Using PET-OMAD-S in UPET, I searched 15 crystals of 5 elements for a volume per atom of 26.8 Å³, within 0.9 Å³, one calculation at a time.

Here is the mean atomic mass of each candidate, known in advance:

```
candidate       structure  mean atomic mass (u)
Ti2WMoCN             Imm2                 66.92
NaLiSi2Ge2N6           Cm                 26.28
Cd3Hg3Te2SeS3        P31m                114.11
Al5In3Sb2As2P4         Cm                 62.29
Ti4PdPt3Si3Sn         R3m                 90.51
Y3Al2GaIn2N8           Cm                 45.76
Ga2Tl2TeSeS2         Pma2                102.36
La2Sc2Ga2InN7        Imm2                 51.43
SiGeSn2Se4S4           C2                 65.19
Zn2SnPbSb2As2          C2                106.25
ZnCuAgSiSe4           I-4                 72.60
LiZnPTeSe3             P1                 66.83
ZnCd3TeSe2S          Amm2                 90.03
Cs6Y2ScAs3Se3       P-62m                 98.79
Ag3AuHg4Te4I4          Pm                146.31
```

Among crystals of 5 elements, earlier results suggest that a higher mean atomic mass mostly goes with a larger volume per atom. That gave me a way to choose.

I started with Zn2SnPbSb2As2, which gives 28.5 Å³. The result is above the target, so I picked Cs6Y2ScAs3Se3, whose mean atomic mass is lower at 98.79 u. It gives 42.5 Å³. The result for Cs6Y2ScAs3Se3 moved away from the target, against the rule of thumb, so the mean atomic mass is not all that counts. I carried on with the search. Since the value is too high, I chose Y3Al2GaIn2N8, with a mean atomic mass of 45.76 u, which is lower. The result is 11.9 Å³. A linear estimate points to a mean atomic mass of roughly 71.58 u. Among the remaining crystals, ZnCuAgSiSe4 is closest at 72.60 u, and its result is 22.1 Å³. The linear estimate from the last two results is a mean atomic mass of about 84.97 u. ZnCd3TeSe2S, with 90.03 u, is nearest among those left and gives 27.1 Å³. This is the crystal I was looking for, and the search ends after five runs.